Screening crystals that contain lutetium for a target density

To find which of 11 crystals that contain lutetium has a density of 8.055 g/cm³ within 0.200 g/cm³, candidates are calculated one at a time with PBEsol in GPAW 26.7.0.

Already available for all candidates is the mean atomic mass, listed here:

| candidate | structure | mean atomic mass (u) |
|---|---|---|
| LuFe6Si3Ge3 | P-6m2 | 62 |
| LuZnSn | Ima2 | 120 |
| LuAlGa2O6 | R3 | 44 |
| LuCuBrN | P3m1 | 83 |
| LuGaO3 | P6_3/mmc | 59 |
| LuVO4 | I4_1/a | 48 |
| LuNiBi | half-Heusler | 148 |
| LuScTi2O7 | C2 | 39 |
| LiLu4AlTe8 | F-43m | 125 |
| LuRh3B | Pm-3m | 99 |
| LuInCuAu | F-43m | 138 |

In earlier results for crystals that contain lutetium, mean atomic mass and density have mostly risen together, a higher mean atomic mass going with a higher density. This helps decide which candidate to try.

For the first candidate, LuScTi2O7, the result is 4.774 g/cm³. That is too low, so a crystal with a higher mean atomic mass comes next: LuRh3B, whose mean atomic mass is 99 u. It gives 11.637 g/cm³. On a straight line through the two latest results, the target corresponds to a mean atomic mass near 68 u. Next is LuFe6Si3Ge3, the closest of those left at 62 u. It gives 8.188 g/cm³. That matches the target of 8.055 g/cm³, and the search stops with this crystal.